The aim is to find the strain along [11-20] under uniaxial stress at which GeTe (R3m) has a mean nearest-neighbour distance of 2.816 Å to within 0.001 Å, using SCAN in GPAW. The settings open to us are limited to 0, +0.5, +1 and +1.5 %.

A first calculation at +0.5 % yields 2.828 Å.
The value is above the target. With only one point the direction is unclear, so a second run at 0 % was made, giving 2.835 Å.
A straight line through the last two runs reaches the target at about +1.36 %. The nearest available setting is +1.5 %, which gives 2.815 Å.
Close enough to 2.816 Å, so the search is complete.